A screen of crystals of two elements for a chosen mean nearest-neighbour distance

The search covers 9 crystals of two elements. Target: a mean nearest-neighbour distance of 2.6537 Å, within 0.0200 Å. Each run is one PBE calculation in VASP for one candidate. Each candidate has a known mean atomic mass, as follows:

<table>
<tr><th>candidate</th><th>structure</th><th>mean atomic mass (u)</th></tr>
<tr><td>Al9Ru2</td><td>P2_1/c</td><td>40</td></tr>
<tr><td>SiGe2</td><td>P3m1</td><td>58</td></tr>
<tr><td>Au5Sb</td><td>R32</td><td>184</td></tr>
<tr><td>CuIr</td><td>R-3m</td><td>128</td></tr>
<tr><td>CuPt7</td><td>Fm-3m</td><td>179</td></tr>
<tr><td>Co2Rh</td><td>C2/m</td><td>74</td></tr>
<tr><td>Cu6Pt</td><td>C2/m</td><td>82</td></tr>
<tr><td>FeAs</td><td>Pnma</td><td>65</td></tr>
<tr><td>RhO2</td><td>rutile</td><td>45</td></tr>
</table>

In crystals of two elements, mean atomic mass and mean nearest-neighbour distance mostly rise together: a higher mean atomic mass goes with a larger mean nearest-neighbour distance. Earlier results show this, and we use it here.

First candidate: CuPt7. Result: 2.7801 Å.

The result is above the target. Next: a crystal with a lower mean atomic mass, namely CuIr (128 u). Result: 2.6525 Å.

This crystal meets the target of 2.6537 Å. The search ends after two runs.